Which of 9 crystals that contain tungsten comes to a volume per atom of 13.840 Å³, give or take 0.200 Å³? To find out, PBEsol calculations in Quantum ESPRESSO 7.5 are run for one candidate at a time. The following table lists the candidates with the mean atomic mass of each, taken as known.

| candidate | structure | mean atomic mass (u) |
|---|---|---|
| WMoN | R3m | 98 |
| CoW2 | Fmmm | 142 |
| CrWN2 | P-3m1 | 66 |
| WMoO4 | P2_1/c | 57 |
| Zr2Hf2WC5 | R-3m | 78 |
| TaW3 | Fm-3m | 183 |
| V2W3 | C2/m | 131 |
| Hf2TaWC4 | C2/m | 96 |
| VW2N3 | R32 | 77 |

The choice is guided by earlier results for crystals that contain tungsten, in which the mean atomic mass and the volume per atom mostly rise together.

The crystal CrWN2 comes first, and its volume per atom turns out to be 8.977 Å³. Since the result lies below the target, the next candidate should have a higher mean atomic mass. The crystal CoW2, with 142 u, gives 13.732 Å³. The value is close enough to the target of 13.840 Å³, so the search ends with this crystal.